To find out which thickness of a hydrogen-capped film with (10-10) faces brought the band gap of SiC (wurtzite) to 3.11 eV (within 0.02 eV), I did a series of calculations in GPAW with PBE. Before these runs, the structures had already been relaxed with PBEsol. I was limited to runs at 8, 10.7, 13.3 and 16 Å, so no intermediate settings were tried.

Starting at 13.3 Å, I got 2.71 eV. The value was below the target, but a single run gave no direction, so I tried 16 Å as well. That gave 2.61 eV. That moved away from the target, so I went to the other side, to 8 Å, which gave 3.10 eV. The result was within the tolerance, which ended the search after three runs.